At which biaxial strain in the (001) plane does the density of MgZnF4 (Cmmm) reach 3.816 g/cm³, within 0.010 g/cm³? You answer this with PBE calculations in GPAW. You can run the calculation only at -2, -1, 0, +1 and +2 %.

The search begins at 0 %, which gives 3.892 g/cm³. The current value is too high. From physics we know that stretching a crystal usually lowers its density, so +1 % is the sensible next choice. It yields 3.845 g/cm³. The last two runs, joined by a straight line, suggest about +1.6 %. The closest available choice is +2 %, and it yields 3.796 g/cm³. None of the available settings works. The results for +1 % and +2 % enclose the target of 3.816 g/cm³, and both lie outside the tolerance. Of the two, +2 % comes closest with 3.796 g/cm³. A linear estimate places the target at about +1.6 %.